# Search over share of In replaced by Ga for a target lattice parameter c in Sc4AlIn3N8 (Cm)

This entry tracks a search over share of In replaced by Ga for Sc4AlIn3N8 (Cm). The target is a lattice parameter c of 5.3994 Å within 0.0200 Å, and each run uses WC in SIESTA 5.4.2. Only 0, 33.3, 66.7 and 100 % are available as settings for the runs.

First run at 33.3 %: 5.4951 Å. The value lies above the target. Since one run cannot tell which direction helps, a second is made at 0 %, with 5.5505 Å. The target should fall at about 91 %, going by a straight line through the last two runs. 100 % is the nearest available choice and gives 5.3472 Å. A straight line through the last two runs reaches the target near 74 %. The nearest available setting is 66.7 %, which gives 5.4284 Å. No setting meets the tolerance. 66.7 % and 100 % are neighbours and bracket 5.3994 Å, yet both miss. The nearer one is 66.7 %, with 5.4284 Å. Linear interpolation puts the target at roughly 79 %.